For HfCoNiSi2 (I-4m2), the goal is a mean nearest-neighbour distance of 2.350 Å, with a tolerance of 0.001 Å. The setting to vary is the shear strain between [001] and [110], and each run is a PBEsol calculation in VASP. The available runs cover 0, +1.2, +2.4 and +3.6 % and nothing in between.

A first run at 0 % returns 2.356 Å. An extreme setting was tried first, and the result was too high. The settings on the far side of it do not exist, so the search turns to +2.4 %. This run gives 2.344 Å. A linear estimate from the last two results points to about +1.2 %. We run the nearest available setting, +1.2 %, and get 2.350 Å. This result falls inside the tolerance, and the search stops here.